Calculations with MACE-MPA-0 in MACE are used to locate the share of C replaced by N at which the volume per atom of NbC (rock salt) equals 11.180 Å³ to within 0.020 Å³. Runs are available only at 0, 25, 50, 75 and 100 %.

We begin at 0 % and obtain 11.408 Å³.

With the first run at an end of the range and its result too high, the remaining candidates lie on one side. 25 % is run next and gives 11.250 Å³.

The step helped but did not suffice. At 50 %, further along, the result is 11.133 Å³.

The target of 11.180 Å³ lies between the results for the neighbouring settings 25 % and 50 %, but neither is within the tolerance. The closest is 50 %, with 11.133 Å³. A straight line between the two results reaches the target at about 40 %.

The following table gives every run in the sequence in which it was carried out.

| share replaced (%) | volume per atom (Å³) |
|---|---|
| 0 | 11.408 |
| 25 | 11.250 |
| 50 | 11.133 |